**A search among crystals that contain copper for a target Fermi velocity**

This section searches 8 crystals that contain copper for one whose Fermi velocity equals 6.67 ×10⁵ m/s, allowing a deviation of 0.20 ×10⁵ m/s. Each candidate is calculated separately in VASP with PBEsol. The following table lists the mean nearest-neighbour distance of the candidates, taken from earlier calculations.

```
candidate  structure  mean nearest-neighbour distance (Å)
Al2NiCu         P2/m                               2.5254
CoNiCuMo       I-4m2                               2.5046
CuPd2Bi        P-6m2                               2.6288
LuYCuOs        F-43m                               2.8986
AlCuRu2         Pmm2                               2.5868
InCuPb2       P4/mmm                               3.1913
ZnCuSe2          R3m                               2.3786
CoCu2Pt          R3m                               2.5253
```

Among crystals that contain copper, a larger mean nearest-neighbour distance has generally been found to accompany a higher Fermi velocity in earlier results. The selection of candidates is guided accordingly. For ZnCuSe2, the first crystal considered, the Fermi velocity comes out as 4.59 ×10⁵ m/s. To raise the result, a candidate with a larger mean nearest-neighbour distance is selected, namely CuPd2Bi (2.6288 Å). It yields 6.55 ×10⁵ m/s. The result matches the target of 6.67 ×10⁵ m/s within the tolerance, so this crystal is identified as the one sought.